Our goal is a crystal with a Young's modulus of 115.47 GPa, allowing 9.00 GPa either way. There are 15 crystals of the Cu3Au type to choose from, and each calculation, done with AM05 in VASP, covers one of them.

Earlier calculations give the mean nearest-neighbour distance for each candidate, as listed here.

| candidate | mean nearest-neighbour distance (Å) |
|---|---|
| NiPt3 | 2.70 |
| FeNi3 | 2.46 |
| Au3Pd | 2.84 |
| ScGa3 | 2.86 |
| NiAu3 | 2.79 |
| CoPt3 | 2.70 |
| Co3Pt | 2.54 |
| GaIr3 | 2.71 |
| InIr3 | 2.78 |
| MnNi3 | 2.47 |
| Mg3Sc | 3.17 |
| ScIn3 | 3.15 |
| Ni3Pt | 2.54 |
| ScPt3 | 2.79 |
| MnPt3 | 2.73 |

Among crystals of the Cu3Au type, a larger mean nearest-neighbour distance has mostly gone with a lower Young's modulus in earlier results, which tells us where to look. As a first try we take GaIr3. The calculated Young's modulus is 270.95 GPa. Since the result exceeds the target, the next candidate has a larger mean nearest-neighbour distance. This is Mg3Sc (3.17 Å), which gives 45.44 GPa. Since the result is too low, ScIn3 comes next. Its mean nearest-neighbour distance of 3.15 Å is smaller. The calculation gives 73.99 GPa. This is too low, so a crystal with a smaller mean nearest-neighbour distance is chosen next: ScGa3, with a mean nearest-neighbour distance of 2.86 Å. It gives 118.57 GPa. This crystal fits the target, and the search is done.